Starting from 12 crystals that contain bromine, candidates were calculated one by one with SCAN in GPAW to find one with a band gap of 1.47 eV, within 0.10 eV. The crystal structures had been relaxed with PBEsol before these calculations. The mean atomic mass was available for all candidates before the search and is shown in the following table.

| candidate | structure | mean atomic mass (u) |
|---|---|---|
| K2SeBr6 | Fm-3m | 70.7 |
| Cs2SeBr6 | Fm-3m | 91.6 |
| CsPbI2Br | P4/mmm | 134.8 |
| CsPbIBrCl | Pmmm | 116.5 |
| Li2CuBr3 | P-3m1 | 52.9 |
| Mg3Br4F2 | I4/mmm | 47.8 |
| K3BaSe2Br | P4/mmm | 70.4 |
| CsPbI2Br | Pmmm | 134.8 |
| Cs2AgBiIBr5 | I4mm | 110.9 |
| Ca2PBr | R-3m | 47.8 |
| CsPbBrCl2 | P4/mmm | 98.2 |
| Li5BrCl4 | Immm | 25.6 |

In earlier results for crystals that contain bromine, those with a higher mean atomic mass mostly had a smaller band gap, and this trend guided the search.

1. The search started from Li2CuBr3, which gave 2.71 eV.
2. Since the value was too high, Cs2SeBr6 was calculated next, as its mean atomic mass of 91.6 u was higher. The result was 2.05 eV.
3. From the last two results, a straight line pointed to a mean atomic mass of about 125.6 u. The remaining crystal closest to this was CsPbIBrCl, with 116.5 u. Its result was 1.52 eV.

With this, the crystal matching 1.47 eV had been found, after three runs.